Which thickness of a film with (110) faces gives InN (zinc blende) a mean nearest-neighbour distance of 2.0859 Å, within 0.0010 Å? Calculations with LDA, carried out in SIESTA, settle this. Calculations are available only at 5.3, 7.1, 8.8 and 10.6 Å.

A first run at 10.6 Å gives 2.1145 Å. The opening run, at an outermost setting, returned a value above the target. All remaining candidates lie on one side of it. The search continues with 7.1 Å, which gives 2.1000 Å.

The right direction is now known, but more is needed. The next run at 5.3 Å gives 2.0855 Å. This lies within the tolerance of the target, and the search ends.